**Which biaxial strain in the (010) plane gives CoNiSiGe (Pmm2) the wanted Fermi velocity**

The question for CoNiSiGe (Pmm2) is which biaxial strain in the (010) plane gives a Fermi velocity of 2.96 ×10⁵ m/s within 0.02 ×10⁵ m/s. Runs with WC in SIESTA settle it. Before these calculations, all structures were relaxed with a different method, PBEsol. We can run the calculation at -2.4, -1.2, 0, +1.2 and +2.4 %, but not at any other setting.

The search begins at 0 %, which gives 3.07 ×10⁵ m/s.

This is too high, and one run does not show which way to go. A second run at +1.2 % gives 2.97 ×10⁵ m/s.

The result is close enough to 2.96 ×10⁵ m/s, and no further runs are needed.